The electron affinity of PbS (rock salt) was to be brought to 3.49 eV, within 0.03 eV, by choosing the thickness of a film with (110) faces. Each run used HSE06@PBE in GPAW 26.7.0. Structure relaxation had been done earlier with PBEsol. Runs were possible only at 4.2, 8.3, 12.5 and 16.7 Å.

A first calculation at 8.3 Å returned 3.12 eV. Since the result was too low and the direction was not yet known, a run at 16.7 Å was added. It returned 3.49 eV. This was within the tolerance, and the search for 3.49 eV ended after two runs.